**Reaching a chosen density in HfTi2N3 (I4/mmm) by adjusting biaxial strain in the (100) plane**

The question here concerns HfTi2N3 (I4/mmm): what biaxial strain in the (100) plane brings its density to 8.13 g/cm³, give or take 0.02 g/cm³? Calculations with PBE, carried out in CP2K 2026.2, provide the answer. In answering it, we can draw only on calculations at -1.2, 0, +1.2 and +2.4 %, the settings at which runs are possible.

Starting at 0 %, we obtain 8.41 g/cm³.

The result up to this point is too high. It is known that stretching a crystal usually lowers its density, so the setting has to be shifted accordingly, and with +1.2 % the calculation gives 8.27 g/cm³.

If the last two results are joined by a straight line, the target falls at about +2.4 %. The closest setting on offer is +2.4 %, which gives 8.13 g/cm³.

This lies within the tolerance of the target, so the search ends here.